The aim of this part is to find the share of S replaced by O at which the lattice parameter a of SnS2 (Fd-3m) reaches 8.9537 Å, to within 0.0700 Å, using PBEsol calculations in VASP 6.6.1. Only the settings 0, 12.5, 75 and 100 % were available for the runs.

Starting at 0 %, the calculation returns 10.3536 Å.

Run one used an end setting and came out too high. That leaves settings on one side only. Next is 12.5 %, which gives 10.1851 Å.

The previous step went the right way without getting far enough, and so the next run at 100 %, further on, gives 8.9500 Å.

Since this result lies within the tolerance, the search was complete after three runs.